The task is to find, among 12 crystals that contain arsenic, a crystal with an elastic constant C33 of 160.7 GPa, give or take 6.0 GPa. Calculations with PET-MAD-S 1.6, carried out in UPET, are made for one candidate after another. The volume per atom of every candidate is already known from earlier calculations, as the following table shows.

```
candidate      structure  volume per atom (Å³)
GaAlAs2              R3m                  22.9
Zn2AsI              P3m1                  27.6
AlGaIn2Sb2As2      P-4m2                  28.6
LiCu4As2P         P4/mmm                  18.8
In3AsP2           I4/mmm                  21.5
Al3Ga4As4N3          R3m                  17.4
Al3AsN2             P3m1                  13.6
GaAuAsP              R3m                  22.0
La2AsClF2           P4mm                  20.4
Na2MgZnAs2         P-4m2                  21.2
ZnBeSn2As4           I-4                  23.8
AlAs           NiAs type                  18.2
```

Since earlier results for crystals that contain arsenic show that a larger volume per atom mostly goes with a lower elastic constant C33, the volume per atom of each candidate serves as a guide in choosing which one to try.

The search begins with LiCu4As2P, which yields 124.1 GPa.

The result falls short of the target. We therefore choose AlAs, with its smaller volume per atom of 18.2 Å³, and the calculation gives 162.4 GPa.

Because this result meets the target of 160.7 GPa within the tolerance, this crystal is the one the search was after.